Using PET-OMAD-S in UPET, we calculate the shear modulus of 9 crystals of space group I4/mmm that contain aluminium one at a time until one reaches 83 GPa, within 3 GPa. The next table collects the mean nearest-neighbour distance for each candidate, as found in earlier calculations.

```
candidate	mean nearest-neighbour distance (Å)
BaAl4	2.84
TaAl3	2.71
Ti4AlCu3	2.71
TiTaAl2	2.79
CaAl2	2.92
Al3InN4	2.05
AlTl5Bi6	3.38
Al3Cu	2.75
Al2In	2.89
```

Among crystals of space group I4/mmm that contain aluminium, a larger mean nearest-neighbour distance mostly goes with a lower shear modulus, according to earlier results. This guides our next pick.

1. Our first choice, TiTaAl2, yields 72 GPa.
2. Too low. A smaller mean nearest-neighbour distance should help, so we try TaAl3 (2.71 Å) and get 83 GPa.

The result lies within the tolerance of the target, which makes this the crystal we seek.